The share of Cl replaced by I at which the mean nearest-neighbour distance of CrCl3 (single layer) reaches 2.75 Å, within 0.02 Å, was sought by calculations at the PBE level with Quantum ESPRESSO 7.5. No runs can be carried out except at 0, 16.7, 66.7, 83.3 and 100 %.

The starting point was 66.7 %, for which 2.56 Å was found.

With the value below the target and only one run available, a second point was required. At 16.7 %, 2.40 Å was obtained.

The last step led away from the target. Accordingly, the next calculation was performed at 100 %, on the other side, yielding 2.74 Å.

The target is reached at 100 %, with 2.74 Å. The search was thus completed after three runs.

A record of the runs, in the order in which they were made, is given below.

| share replaced (%) | mean nearest-neighbour distance (Å) |
|---|---|
| 66.7 | 2.56 |
| 16.7 | 2.40 |
| 100 | 2.74 |